For WMoSe2S2 (Cm), the number of layers is varied until the minimum direct gap comes to 1.51 eV within 0.01 eV. Method: r2SCAN+D3(BJ), program: the unnamed code. No settings other than 1, 2, 3 and 5 layers can be run.

Run 1, at 5 layers: 1.47 eV.

3 layers was chosen next, because the first run, made at one end of the range, had given a value that was too low and left settings on only one side. It gave 1.52 eV. The value is within the tolerance, and the search was stopped here, after two runs.